Screening crystals that contain antimony for a target net spin moment per atom

Calculations with LDA in SIESTA, one candidate at a time, are used to find which of 13 crystals that contain antimony has a net spin moment per atom of 1.30 μB, allowing 0.04 μB. The structures themselves were not optimized in this step but had already been relaxed with PBEsol. For every candidate, the density of states near the Fermi level is known from previous calculations, as the following table shows.

```
candidate       structure  DOS within 0.2 eV of the Fermi level (states/eV per atom)
NaMnSb             P4/nmm                                                      0.736
FeNi6Sb            P4/mmm                                                      0.747
BaCrSb2            I4/mmm                                                      0.744
Mn3Cu2PtSb3          P3m1                                                      0.427
Mn3Co2PtSb3          P3m1                                                      0.434
Mn2NiPdSb2            R3m                                                      0.254
MnNiSb       half-Heusler                                                      0.252
Mn3Au2PtSb3          P3m1                                                      0.345
CaMn2Sb2            P-3m1                                                      1.147
CrSb2                Pnnm                                                      0.592
FeSb2              I4/mcm                                                      1.012
FeNiSbBr             P3m1                                                      1.319
Co2Sb              P4/nmm                                                      1.497
```

For crystals that contain antimony, previous calculations show that those with a higher density of states near the Fermi level usually have a smaller net spin moment per atom, and the search makes use of this trend.

The calculation begins with Mn3Co2PtSb3 and returns 1.12 μB. The result falls short, which calls for a crystal with a lower density of states near the Fermi level. The choice falls on Mn2NiPdSb2, at 0.254 states/eV per atom, and the calculation gives 1.33 μB. That is within the tolerance, so this crystal is the one the search was looking for, found after two runs.